# Search over share of Ti replaced by Mo for a target lattice parameter c in HfTiN2 (P-6m2)

Which share of Ti replaced by Mo gives HfTiN2 (P-6m2) a lattice parameter c of 5.4422 Å, within 0.0070 Å? Runs with LDA in VASP 6.6.1 are used to find it. Runs are available only at 0, 33.3, 66.7 and 100 %.

At 66.7 %, the first run gives 5.4279 Å. This lies below the target. A single run cannot show the trend, so the next run is at 100 %. The result is 5.4623 Å. The search ends without a match. The target of 5.4422 Å falls between the results for 66.7 % and 100 %. These are adjacent settings. Neither is within the tolerance. 66.7 % comes closest, at 5.4279 Å. Interpolating linearly gives about 81 %.